**Finding the biaxial strain in the (001) plane that gives Y2Zr2O7 (Fd-3m) a chosen volume per atom**

At which biaxial strain in the (001) plane does the volume per atom of Y2Zr2O7 (Fd-3m) reach 12.98 Å³, to within 0.02 Å³? Calculations with r2SCAN in the unnamed plane-wave code are used to find out. Only the settings -2.4, -1.6, -0.8 and 0 % are available for calculation.

At 0 %, the starting point, the result is 13.13 Å³. As things stand the result is too high. We know that stretching a crystal usually gives it more volume, and this points towards -0.8 %. That setting gives 12.99 Å³. That is close enough to the target to count, and the search ends here.